The aim is to find, among 12 crystals that contain niobium, one with a formation energy of −0.34 eV/atom, to within 0.08 eV/atom. The formation energy is calculated with PBE in Quantum ESPRESSO, one candidate at a time.

Known values of mean atomic mass for all candidates are as follows.

| candidate | structure | mean atomic mass (u) |
|---|---|---|
| TiNbInC | P-6m2 | 67 |
| TiNbPb2O6 | Pmm2 | 65 |
| Li2TaNbO6 | Pmm2 | 38 |
| TiNbN2 | P4/mmm | 42 |
| ZrTa2NbN4 | Cmmm | 75 |
| TiNb3Ru4 | P4/mmm | 91 |
| Nb2WMo | Cmm2 | 116 |
| NbRu3O8 | Cmmm | 44 |
| HfNb2V3N6 | P3m1 | 50 |
| TaNbAl6 | Cmmm | 54 |
| Zr3Ti4NbSi8 | Pmm2 | 49 |
| NbC | zinc blende | 52 |

The choice is guided by earlier results for crystals that contain niobium: where the mean atomic mass is higher, the formation energy is mostly higher too.

Starting with TiNbPb2O6, the calculated formation energy is −2.14 eV/atom. As the value is below the target, Nb2WMo is chosen next for its higher mean atomic mass of 116 u. It yields −0.05 eV/atom. The last result is too high, so a crystal with a lower mean atomic mass comes next: TiNb3Ru4, at 91 u. It gives −0.33 eV/atom. Close enough to −0.34 eV/atom, so this crystal is the one looked for.